**Search among crystals of four elements for a given minimum direct gap**

Candidates are 12 crystals of four elements. Want minimum direct gap at 6.9 eV, within 0.2 eV. PBE0 in the unnamed plane-wave code, one at a time. Note on geometry. Relaxed earlier with r2SCAN, a different method. Mean atomic mass for all candidates, known beforehand:

| candidate | structure | mean atomic mass (u) |
|---|---|---|
| ZnCdSeS | Pmm2 | 72 |
| BaSrZr2O6 | Pmm2 | 50 |
| GaInCu2Te4 | I-4 | 103 |
| Mg4ZnCdO6 | Pm | 31 |
| BaSrZr2O6 | Cmmm | 50 |
| Sc2NbSbO8 | Cm | 36 |
| Zn2CdSe2S | P3m1 | 72 |
| BaSrZr2O6 | P4/mmm | 50 |
| Sr2LiReO6 | Fm-3m | 46 |
| Sc2TaNbO8 | I-4 | 41 |
| Li4ZrCO6 | C2 | 19 |
| In2Ag2SeS3 | C2 | 78 |

Earlier results on crystals of four elements: as the mean atomic mass rises, the minimum direct gap mostly falls. A higher mean atomic mass usually means a smaller minimum direct gap. This guides which candidate to try.

Began with ZnCdSeS, which gives 2.7 eV.

Too low a result points to a lower mean atomic mass, and Li4ZrCO6, at 19 u, is calculated next, yielding 7.0 eV.

Li4ZrCO6 meets the target with 7.0 eV. Done after two runs.